Selecting among crystals of space group Cm by mean nearest-neighbour distance

The task is to find, among 10 crystals of space group Cm, a crystal whose mean nearest-neighbour distance is 2.5648 Å within 0.0200 Å. Each candidate is calculated in turn with MACE-MPA-0, using MACE 0.3.16.

The mean atomic mass of each candidate is already known and is listed below.

| candidate | mean atomic mass (u) |
|---|---|
| GaAlAs2 | 62 |
| Al2Ga5InAs8 | 70 |
| Ga4SbAs3 | 78 |
| AlSbP2 | 53 |
| GaIn4As2P3 | 77 |
| HfCrCN | 64 |
| YInB2N4 | 35 |
| Y3Sc2InN6 | 46 |
| Si13Ge | 31 |
| MgZn6CdO8 | 41 |

Among crystals of space group Cm, a higher mean atomic mass mostly goes with a larger mean nearest-neighbour distance, as earlier results show. The search uses this to pick candidates.

For the first candidate, Al2Ga5InAs8, the result is 2.4882 Å. The result is too low. With a higher mean atomic mass of 77 u, GaIn4As2P3 is next and gives 2.5701 Å. This is the crystal sought. It was found after two runs.